The volume per atom of Zr2N2O (I4/mmm) as a function of pressure

At which pressure does the volume per atom of Zr2N2O (I4/mmm) reach 17.6 Å³, within 0.1 Å³? This is answered by calculations with PBEsol in VASP. The admissible settings are 0, 1.5, 3 and 4.5 GPa, and no values between them are computed.

The search starts at 3 GPa. The result there is 17.2 Å³.

So far the value is too low. It is known that pressure lowers the volume per atom. The search therefore moves to 0 GPa, with the result 17.6 Å³.

This is within the tolerance, so the search ends.